For SiGe (Pmma), we look for the biaxial strain in the (100) plane at which the band gap comes to 0.396 eV, allowing 0.020 eV either way. We use rSCAN in VASP 6.6.1 for each calculation. Only the settings -3, -2, -1 and 0 % can be used for the runs, so we have to pick from this list.

The first run, at 0 %, gives 0.587 eV. Here is what we know so far: the first run used the end of the range, and its value is too high. The remaining settings all lie on one side of it. Trying −1 % next, we get 0.579 eV. The last step went the right way but not far enough, so we go further, to −2 %. This gives 0.395 eV. This result is within the tolerance, and we are done after three runs. For exactly 0.396 eV, interpolation between the runs gives a setting of about −1.99 %.